### Volume per atom of NbW2Mo2Si10 (Fmmm) as a function of biaxial strain in the (100) plane

Which biaxial strain in the (100) plane gives NbW2Mo2Si10 (Fmmm) a volume per atom of 13.46 Å³, within 0.04 Å³? This is found by calculation, with PBEsol in VASP 6.6.1. The available settings are -0.8, 0, +0.8 and +1.6 %, and no others.

A first run is made at +1.6 %. It gives 13.90 Å³. So far the result is too high. It is known that stretching a crystal usually gives it more volume. The search therefore moves to +0.8 %, which gives 13.72 Å³. The last two runs, joined by a straight line, point to about -0.36 %. The run is made at 0 %, the nearest setting, and gives 13.54 Å³. Right direction, too short a step. At -0.8 %, further on, the value is 13.36 Å³. No available setting reaches 13.46 Å³ within the tolerance. The target sits between the neighbouring settings -0.8 % and 0 %, and a straight line between their results meets it at about -0.36 %. The nearer of the two is 0 %, which gives 13.54 Å³.